Calculations with CHGNet 0.3.0 in the chgnet package are used to search 9 crystals of space group P-4m2 for an elastic constant C44 of 26.04 GPa, within 0.70 GPa. One candidate is calculated at a time.

The table below lists the mean nearest-neighbour distance of each candidate, as known from earlier calculations.

```
candidate  mean nearest-neighbour distance (Å)
GaAlAs2                                   2.48
MgHgSe2                                   2.64
Hg2SeS                                    2.63
Cd2SeS                                    2.60
Mg2SeS                                    2.51
GaAlSb2                                   2.68
GaAlP2                                    2.38
Zn2SeS                                    2.40
HgCdSe2                                   2.69
```

The selection relies on a trend seen in earlier results for crystals of space group P-4m2: those with a larger mean nearest-neighbour distance mostly have a lower elastic constant C44.

The initial candidate is Cd2SeS, which gives 14.27 GPa.

The result lies below the target, so Zn2SeS is taken next because of its smaller mean nearest-neighbour distance of 2.40 Å. It gives 26.38 GPa.

This is the crystal in question, and no further candidates are examined.